The question is which of 11 crystals that contain aluminium has a density of states near the Fermi level of 0.55 states/eV per atom, within 0.03 states/eV per atom. The density of states near the Fermi level is calculated for one candidate at a time with PW91 in Quantum ESPRESSO. Structural relaxation was done beforehand with PBE.

The candidates and their known mean atomic masses are:

| candidate | structure | mean atomic mass (u) |
|---|---|---|
| Al3Ni2 | P-3m1 | 39.67 |
| CaLuAl4Ge4 | P2/m | 61.35 |
| Al2W | antifluorite | 79.27 |
| TaAl2 | fluorite | 78.30 |
| BaLuAl4Ge4 | P2/m | 71.07 |
| AlCu2Ag | R-3m | 65.49 |
| SrLuAl4Ge4 | P2/m | 66.10 |
| AlIn6 | C2/m | 102.27 |
| AlIn4P2N3 | R3m | 59.02 |
| Sr2AlIn2Pb | P3m1 | 106.51 |
| AlCu2Pt | R-3m | 87.29 |

For crystals that contain aluminium, earlier results suggest that a higher mean atomic mass mostly goes with a higher density of states near the Fermi level, and the choice of candidates follows this. AlIn6 is calculated first and gives 0.45 states/eV per atom. Below target. The next choice is Sr2AlIn2Pb, with a higher mean atomic mass of 106.51 u, giving 0.55 states/eV per atom. This is the crystal that was looked for, so the search ends here.